The task is to find, among 12 crystals that contain bismuth, a crystal whose effective electron mass is 0.6 mₑ, within 0.1 mₑ. Each candidate is calculated in turn with PBE+D3(BJ) as implemented in CP2K. The minimum direct gap of each candidate is known from earlier calculations and is listed in the following table.

| candidate | minimum direct gap (eV) |
|---|---|
| AgBiH4O4 (P2/m) | 0.852 |
| BiSbTe2S (R3m) | 0.339 |
| CaMg2Bi2 (P-3m1) | 0.596 |
| AlBiSe3 (R3c) | 1.129 |
| K4AgAuBi2 (C2/m) | 1.254 |
| RbBiO2 (R-3m) | 1.569 |
| SrCuBiO3 (Cmcm) | 1.537 |
| CsBiO2 (R-3m) | 1.378 |
| KBiO2 (R-3m) | 1.666 |
| BiSBr (Pnma) | 1.895 |
| SrCuBiSe3 (Cmcm) | 1.312 |
| LiBiBr4 (C2/m) | 2.578 |

In crystals that contain bismuth, as earlier results show, those with a larger minimum direct gap mostly also have a larger effective electron mass. The search is directed accordingly.

A first calculation for RbBiO2 yields 0.3 mₑ.

With the result below the target, we continue with LiBiBr4, whose minimum direct gap is larger at 2.578 eV. It gives 0.6 mₑ.

This crystal is therefore the one that was sought, and the search ends after two runs.